# Finding the biaxial strain in the (001) plane that gives LaPd3 (Cu3Au type) the wanted product of resistivity and mean free path

For LaPd3 (Cu3Au type), I searched for the biaxial strain in the (001) plane that gives a product of resistivity and mean free path of 18.490 ×10⁻¹⁶ Ω m², within 0.040 ×10⁻¹⁶ Ω m². The runs used PBEsol in the unnamed code. The runs are limited to -3.6, -2.4, -1.2 and 0 %.

I started at 0 %. That gives 18.714 ×10⁻¹⁶ Ω m².

My first run sat at the very end of the available settings. Its value came out too high. So the search can only move in one direction. I ran -1.2 % next. The result is 18.664 ×10⁻¹⁶ Ω m².

The last step helped, but not enough. -3.6 %, further along, gives 17.815 ×10⁻¹⁶ Ω m².

Since the target falls between -3.6 % and -1.2 %, I tried -2.4 %. That gives 18.503 ×10⁻¹⁶ Ω m².

That result meets the target within the tolerance. No further runs are needed.